**Search over share of Ga replaced by In for a set volume per atom in Sc3Al3Ga5BN12 (P31m)**

Runs with r2SCAN in the unnamed plane-wave code are used to pin down the share of Ga replaced by In at which the volume per atom of Sc3Al3Ga5BN12 (P31m) equals 11.9 Å³, to within 0.1 Å³. Only 0, 40, 60, 80 and 100 % are on offer as run settings.

Starting at 60 %, the result is 12.3 Å³. Too high so far. A second run at 100 % is needed to see which way to move. Result: 12.9 Å³.

On a straight line through the last two results, the target would lie at about 33 %. The nearest setting to hand is 40 %. It gives 11.9 Å³. That is within the tolerance of the target, so the search stops here after three runs.